## The hunt for a set surface energy among films with (11-20) faces

There are 13 films with (11-20) faces to choose from, and the target is a surface energy of 0.244 J/m², within 0.020 J/m². Each candidate gets its own PBE+D3(BJ) calculation in SIESTA 5.4.2. Each candidate's mean nearest-neighbour distance has been calculated before, and the values are listed below.

```
candidate        crystal structure    film  mean nearest-neighbour distance (Å)
RbLaCl4(11-20)                R-3m   5.1 Å                               2.8513
GaInSb2(11-20)                P3m1   4.5 Å                               2.7003
AlGaSbAs(11-20)               P3m1   4.2 Å                               2.4996
CdZnS2(11-20)                  R3m   8.0 Å                               2.3725
HgCdTe2(11-20)                 R3m   4.6 Å                               2.7889
Li3As(11-20)                P6/mmm   9.0 Å                               2.4276
In2AsP(11-20)                  R3m   4.3 Å                               2.5638
ZnSe(11-20)               wurtzite  11.9 Å                               2.4457
Ba2SO(11-20)                  R-3m   8.3 Å                               2.6339
ZnHgSeS(11-20)                P3m1   8.3 Å                               2.4183
CdHgS2(11-20)                 P3m1   4.2 Å                               2.4964
Cd2SeS(11-20)                 P3m1   6.4 Å                               2.5512
SrCaF4(11-20)                 R-3m   5.9 Å                               2.3522
```

A useful pattern holds for films with (11-20) faces in earlier results: a larger mean nearest-neighbour distance mostly comes with a lower surface energy.

The search starts with Cd2SeS(11-20), which gives 0.500 J/m².

Above the target, then. Next in line is RbLaCl4(11-20), chosen for its larger mean nearest-neighbour distance of 2.8513 Å, and it gives 0.251 J/m².

This crystal fits, and the search ends here.